Reaching a set density in Al2TlAsC (P4mm) by changing the biaxial strain in the (001) plane

The question is at which biaxial strain in the (001) plane the density of Al2TlAsC (P4mm) reaches 5.584 g/cm³, within 0.007 g/cm³. We answer it with PBEsol calculations in VASP. The available runs are at 0, +1, +2 and +3 % only.

Starting from 0 %, we obtain 5.684 g/cm³. The current value is too high, and stretching a crystal usually lowers its density. So the next run uses +2 %. The result is 5.585 g/cm³. That is inside the tolerance. No further runs are needed.